## Which of the crystals of space group P3m1 has the required maximum zone-centre phonon frequency without LO shift

Which of 11 crystals of space group P3m1 has a maximum zone-centre phonon frequency without LO shift of 1127.64 cm⁻¹, within 30.00 cm⁻¹? We calculated the maximum zone-centre phonon frequency without LO shift for one candidate at a time with PET-OMat-S in UPET. From earlier calculations, the candidates have the following mean nearest-neighbour distances:

| candidate | mean nearest-neighbour distance (Å) |
|---|---|
| TaVMoP3 | 2.4470 |
| Al2GaAs2N | 2.2033 |
| MnFeCo9Pt | 2.5126 |
| NbVC | 2.1001 |
| Ta2W4CN5 | 2.1978 |
| ZrSi2GeO8 | 1.6674 |
| GaInAsP | 2.4649 |
| CoCuPdSn | 2.4662 |
| Ni3CuAg2 | 2.5644 |
| Al3B3PN5 | 1.7027 |
| Co2NiIr | 2.4927 |

For crystals of space group P3m1, earlier results show that a larger mean nearest-neighbour distance mostly goes with a lower maximum zone-centre phonon frequency without LO shift. The choice of candidate follows this. The search starts with CoCuPdSn, giving 268.99 cm⁻¹. Too low. A smaller mean nearest-neighbour distance should help, so ZrSi2GeO8 (1.6674 Å) comes next, giving 1183.38 cm⁻¹. Linearly, the target should lie at a mean nearest-neighbour distance of about 1.7161 Å. The nearest remaining crystal is Al3B3PN5 (1.7027 Å), which gives 1142.87 cm⁻¹. This meets the target of 1127.64 cm⁻¹, so it is the crystal in question.